At which biaxial strain in the (001) plane does SiGeN2O (Cc) attain a strain normal to the plane of 0.298 %, within 0.070 %? The question was addressed by a series of PBE calculations in VASP. Calculations are available only at -3, -1.5, +1.5 and +3 %.

At -3 %, the first calculation yielded 0.526 %. As the result is too high and a crystal that is stretched in a plane usually gets thinner across it, the search was moved accordingly. With -1.5 %, 0.301 % was obtained. This lies within the tolerance, and the search was completed.